To find an ionisation energy of 4.8 eV within 0.1 eV among 10 films that contain oxygen, the candidates are calculated one by one with r2SCAN in VASP. Earlier calculations give the band gap of each candidate, listed in the following table.

| candidate | crystal structure | film | band gap (eV) |
|---|---|---|---|
| In2O3(0001) | R-3c | 7.3 Å | 2.1 |
| LaTi2TaO8(100) | I-4m2 | 10.6 Å | 3.1 |
| ZrSO(100) | P4/nmm | 9.0 Å | 1.9 |
| NaIO4(001) | I4_1/a | 5.9 Å | 3.1 |
| SnO2(001) | P4_2/mnm | 6.4 Å | 1.4 |
| GaCuO2(11-20) | R-3m | 4.5 Å | 0.9 |
| GaAgO2(11-20) | R-3m | 7.5 Å | 1.1 |
| SiO2(100) | rutile | 12.6 Å | 5.6 |
| TaNbO5(010) | P2_1/m | 9.6 Å | 2.5 |
| HfSiO4(010) | Cmmm | 16.4 Å | 2.0 |

Within films that contain oxygen, earlier results link a larger band gap to a higher ionisation energy in most cases. The candidates are chosen accordingly.

1. For SiO2(100), the first candidate, the calculation gives 9.0 eV.
2. Because the result is too high, SnO2(001) is calculated next. Its band gap of 1.4 eV is smaller, and it yields 7.2 eV.
3. Too high a value calls for a smaller band gap, so GaCuO2(11-20) (0.9 eV) follows. It gives 4.8 eV.

With this result the search for a crystal matching 4.8 eV is complete.